Problem: find the biaxial strain in the (0001) plane for which the mean nearest-neighbour distance of Ga2In2AsP3 (R3m) equals 2.4256 Å within a tolerance of 0.0030 Å. Calculations use PET-OMat-S+D3(BJ) in UPET 0.3.1. Consider only -3, -1.5, 0, +1.5 and +3 %, since runs at any other setting are not possible here.

The run at 0 % returns 2.4410 Å. The value so far is too high. Since stretching a crystal usually moves its atoms apart, the next setting is -3 %. It gives 2.4122 Å.

A linear estimate based on the last two runs gives about -1.6 %. At -1.5 %, the nearest available setting, the result is 2.4264 Å. Since this agrees with the target 2.4256 Å within the tolerance, the search stops here.